### Search for the biaxial strain in the (0001) plane that yields a specified mean nearest-neighbour distance in ZnCdTe2 (P3m1)

Calculations with r2SCAN, performed in GPAW 26.7.0, are used to find the biaxial strain in the (0001) plane that brings the mean nearest-neighbour distance of ZnCdTe2 (P3m1) to 2.702 Å within 0.001 Å. The settings accessible to the calculations are restricted to -1, 0, +1 and +2 %.

At +2 %, a value of 2.711 Å is obtained.

The last value was found to be too high. This points to the side of +1 %, because stretching a crystal usually moves its atoms apart, and a value of 2.702 Å was obtained with that setting.

The target value, 2.702 Å, is thus reached within the tolerance, and the search was stopped.